Finding the biaxial strain in the (0001) plane that gives CoCuPt (P3m1) the density of states near the Fermi level we want

For CoCuPt (P3m1), we look for the biaxial strain in the (0001) plane that brings the density of states near the Fermi level to 1.025 states/eV per atom, within 0.008 states/eV per atom. Each run uses PBEsol in GPAW 26.7.0. The geometry comes from another method: we relax each crystal structure with PBE before computing anything else. The settings we can actually compute are 0, +1.5, +3 and +4.5 %, and that is the full list.

We start at 0 % and get 0.972 states/eV per atom.
Starting at an end of the range, we get a value that is too low. That leaves one direction to search in. +1.5 % comes next and gives 1.020 states/eV per atom.
That falls inside the tolerance around the target, and we are done after two runs.